The lattice parameter c of ReB2 (P6_3/mmc) is to be brought to 7.4276 Å, within 0.0020 Å, by choosing the pressure. Calculations use r2SCAN in GPAW 26.7.0. Only the settings 0, 2, 4 and 8 GPa are available for calculation.

A first calculation at 0 GPa gives 7.4472 Å. The last result was too high. The relevant physical fact is that pressure usually shortens the lattice parameters. Accordingly, 2 GPa was chosen next. This run gave 7.4373 Å. A straight line through the last two runs reaches the target at about 4.0 GPa. The nearest available setting is 4 GPa, which gives 7.4277 Å. This is within the tolerance. The search is complete.